The effective hole mass of crystals that contain zinc: locating a crystal with a wanted value

Here it is shown how one of 8 crystals that contain zinc can be found with an effective hole mass within 0.020 mₑ of 0.229 mₑ. Each calculation is made with PBE+D3 in GPAW 26.7.0 and covers a single candidate. The crystal structures used here had been relaxed beforehand with a different method, PBE.

Earlier calculations have provided the minimum direct gap of all candidates. They are collected in the following table.

```json
[
  {"candidate": "Mg2Zn3CdO6", "structure": "P3m1", "minimum direct gap (eV)": 1.21},
  {"candidate": "Zn2Cd4Te3Se3", "structure": "Cm", "minimum direct gap (eV)": 0.47},
  {"candidate": "MgZnCdTe3", "structure": "P3m1", "minimum direct gap (eV)": 0.90},
  {"candidate": "MgZn3O4", "structure": "Pm", "minimum direct gap (eV)": 1.27},
  {"candidate": "MgZnSe2", "structure": "P3m1", "minimum direct gap (eV)": 1.56},
  {"candidate": "Zn2Be2SeS3", "structure": "P3m1", "minimum direct gap (eV)": 2.03},
  {"candidate": "ZnCd2TeSe2", "structure": "P3m1", "minimum direct gap (eV)": 0.53},
  {"candidate": "Ca2Zn2SeS3", "structure": "P3m1", "minimum direct gap (eV)": 1.57}
]
```

The choice of candidates can be guided by earlier results for crystals that contain zinc. In those, the effective hole mass was mostly larger when the minimum direct gap was larger.

First, Zn2Cd4Te3Se3 is calculated, and a value of 0.157 mₑ is found. The value is too low. The next candidate is therefore ZnCd2TeSe2, whose minimum direct gap of 0.53 eV is larger, and 0.160 mₑ is found for it. A larger minimum direct gap should bring the value up, so Mg2Zn3CdO6 is chosen, with 1.21 eV. Its result is 1.168 mₑ. The result lies above the target. For this reason MgZnCdTe3 is taken next, as its minimum direct gap is smaller (0.90 eV). A value of 0.235 mₑ is obtained. Since the result is close enough to the target, 0.229 mₑ, this crystal is taken as the answer.